# A screen of crystals that contain germanium for a chosen formation energy

Which of 12 crystals that contain germanium has a formation energy of -2.078 eV/atom, within 0.100 eV/atom? The formation energy is calculated for one candidate at a time with LDA in VASP.

Before the search begins, the volume per atom of each candidate is taken from earlier calculations and listed in the table that follows.

| candidate | structure | volume per atom (Å³) |
|---|---|---|
| Ga2Cd3GeO8 | Cm | 11.772 |
| TaAlSiGeO8 | I-4m2 | 9.888 |
| Si5Ge2PbC4 | R3 | 14.445 |
| GaGeSbS4 | I-4m2 | 19.904 |
| SiGe3 | R3m | 21.825 |
| YGeSbSe4 | I-4m2 | 25.137 |
| TaNiSi2Ge2 | F222 | 14.264 |
| Ni2PdIrGe4 | Pm | 14.127 |
| SiGe2Pb | P2 | 20.522 |
| Ti3NbGe2 | I4mm | 15.546 |
| SiGeSn6O16 | Pmmm | 11.034 |
| In2Ge2O7 | C2/m | 12.683 |

The choice of candidates is guided by earlier results for crystals that contain germanium: there, a larger volume per atom mostly comes with a higher formation energy.

1. The first candidate is SiGe2Pb, with a calculated formation energy of 0.306 eV/atom.
2. Since the value is too high, a candidate with a smaller volume per atom is chosen next. This is TaAlSiGeO8, whose volume per atom is 9.888 Å³, and its result is -2.871 eV/atom.
3. By a straight line through the two latest results, the target lies near a volume per atom of 12.542 Å³. So next is In2Ge2O7, at 12.683 Å³: -1.982 eV/atom.

The search is complete after three runs, because this crystal matches the target within the tolerance.